You wanted to know at which strain along [0001] under uniaxial stress MgZnCdO3 (P3m1) has a minimum direct gap of 0.48 eV, to within 0.01 eV. I ran PBE+D3 in SIESTA 5.4.2 at several settings to find out. Keep in mind that the calculations can only be done at 0, +1.5, +3 and +4.5 %.

At 0 %, the first result was 0.57 eV. After the first result came back too high at an end of the range, the search could only go one way. +1.5 % was next in line and returned 0.53 eV. A straight line through the last two runs reaches the target at about +3.4 %. The nearest setting available is +3 %, which gave 0.49 eV. The target is met at +3 %, with 0.49 eV, and the search took three runs.